Out of 11 crystals that contain selenium, we look for a crystal whose minimum direct gap comes to 3.0 eV, allowing 0.1 eV. Its minimum direct gap is computed candidate by candidate with r2SCAN+rVV10 in VASP. Before these calculations, the crystal structures had been relaxed with a different method, namely HSE06+D3. We already have the mean atomic mass for all candidates, and it is listed below.

```
candidate    structure  mean atomic mass (u)
WSe2          P6_3/mmc                   114
Sb2TeSe2           R3m                   106
Se2C              Pnma                    57
AlIn2Se3            P1                    82
MgPSe3             R-3                    58
Mo4Se7S            R3m                    81
In2Se3           P-3m1                    93
ZrSn3Se8         P-3m1                    90
H2SeC4N         P2_1/c                    18
SnSe2        CdI2 type                    92
Ga7InTe3Se5       P3m1                    86
```

Among crystals that contain selenium, a higher mean atomic mass has mostly gone together with a smaller minimum direct gap in earlier results, and the search uses this to decide which candidate to try.

For the first candidate, Ga7InTe3Se5, the minimum direct gap is found to be 0.6 eV.

Because the last value is too low, the next candidate should have a lower mean atomic mass. H2SeC4N, at 18 u, is chosen and yields 3.0 eV.

This is within the tolerance around the target of 3.0 eV, so the crystal sought has been found.